**Finding the strain along [111] under uniaxial stress that gives Si3SnC4 (P-43m) the wanted mean nearest-neighbour distance**

We want to find the strain along [111] under uniaxial stress at which Si3SnC4 (P-43m) has a mean nearest-neighbour distance of 1.948 Å, within 0.001 Å. The runs are done with GFN1-xTB in tblite 0.8.0. Keep in mind that calculations are available only at -1.6, -0.8, 0, +0.8 and +1.6 %, so the answer has to be one of these settings.

We start at -1.6 % and obtain 1.932 Å. So far the result is too low. Recall that stretching a crystal usually moves its atoms apart. Following that, we try -0.8 % next and obtain 1.938 Å. From the last two runs, a linear estimate gives roughly +0.53 %. The closest available choice is +0.8 %, where we find 1.946 Å. Since the last step helped but did not reach the target, we push on to +1.6 % and get 1.948 Å. This meets the target of 1.948 Å within the tolerance, so no further runs are needed.